Which of 14 films with (100) faces that contain phosphorus reaches an electron affinity of 3.78 eV, within 0.04 eV? HSE06@PBE calculations in GPAW test one candidate at a time. The geometries used here were relaxed with PBE beforehand. From earlier calculations, the candidates have the following band gaps:

| candidate | crystal structure | film | band gap (eV) |
|---|---|---|---|
| Ga4InP5(100) | Imm2 | 7.9 Å | 1.973 |
| Al4GaP5(100) | I-4 | 13.1 Å | 1.494 |
| Al2Ga3As3P2(100) | Imm2 | 4.0 Å | 2.567 |
| Li3PSe2S2(100) | P-42_1m | 15.4 Å | 2.842 |
| Al3AsP2(100) | Pmn2_1 | 9.9 Å | 1.695 |
| GaInAsP(100) | Pmn2_1 | 8.3 Å | 1.821 |
| Al5P4N(100) | Imm2 | 5.6 Å | 1.172 |
| Ga4SbAsP2(100) | – | 8 Å, Sb at the surface | 1.996 |
| AlGa2SbP2(100) | I-4m2 | 8.1 Å | 1.294 |
| Al3B2P5(100) | Imm2 | 7.2 Å | 1.683 |
| Ga6AsP5(100) | C2 | 11.8 Å | 1.738 |
| In3SbAsP(100) | – | 9 Å, As at the surface | 1.056 |
| Al5As4P(100) | Imm2 | 8.0 Å | 1.932 |
| GaIn2AsP2(100) | Imm2 | 6.2 Å | 1.247 |

Since a larger band gap has mostly meant a smaller electron affinity for films with (100) faces that contain phosphorus in earlier results, the next candidate is picked by its band gap.

1. First up is Al5As4P(100), at 3.93 eV.
2. To come down, the next choice is Ga4SbAsP2(100), whose band gap of 1.996 eV is larger. It gives 3.52 eV.
3. Since the result falls short of the target, the next candidate is chosen with a smaller band gap. This is Ga4InP5(100), with a band gap of 1.973 eV, and its calculation yields 3.81 eV.

The result meets the target of 3.78 eV, which ends the search with this crystal.